Which of 13 crystals that contain germanium has a longitudinal speed of sound of 5.186 km/s, within 0.100 km/s? The longitudinal speed of sound is calculated with MACE-MPA-0 in MACE, one candidate at a time.

For all candidates, the mean atomic mass is known in advance:

| candidate | mean atomic mass (u) |
|---|---|
| Ni7PtSi6Ge2 (Pm) | 57.5 |
| HoOs2Ge2 (I4/mmm) | 138.1 |
| Ti2MoSi4Ge2 (C222) | 49.9 |
| Pd2Pt2Si3Ge (Pm) | 95.0 |
| Ni2SiGe (P2_1/c) | 54.5 |
| Ti2SiGe (Pmn2_1) | 49.1 |
| Si6GeSn4C (Pc) | 60.7 |
| Si2GeSn (P-4m2) | 61.9 |
| TaCoNi3Ge (P3m1) | 81.4 |
| ZrSiGeSnO8 (P1) | 36.6 |
| Mg2SiGeO6 (R3) | 24.5 |
| HfGe2SnO8 (I-4) | 47.5 |
| Pt6Si3Ge (C2/m) | 132.7 |

Among crystals that contain germanium, a higher mean atomic mass has mostly gone with a lower longitudinal speed of sound in earlier results, and the search uses this.

The calculation for Ni2SiGe, the first candidate, yields 5.752 km/s. Since that is too high, Si2GeSn, with a higher mean atomic mass of 61.9 u, is next. Result: 5.128 km/s. This crystal is the one sought, and the search ends here.